The aim was to find the biaxial strain in the (010) plane at which Al2GaInO6 (Cm) attained a volume per atom of 10.65 Å³ within 0.02 Å³. Calculations were performed with LDA in SIESTA. Only the settings -1.5, -0.75, 0, +0.75 and +1.5 % were available for the calculations.

A first calculation was performed at 0 % and yielded 10.53 Å³. The value obtained so far was too low. Since stretching a crystal usually gives it more volume, the search moved to +1.5 %, which gave 10.76 Å³. A straight line through the last two runs reached the target at about +0.78 %. The nearest available setting, +0.75 %, gave 10.64 Å³. The target of 10.65 Å³ was thus met within the tolerance, and no further runs were made.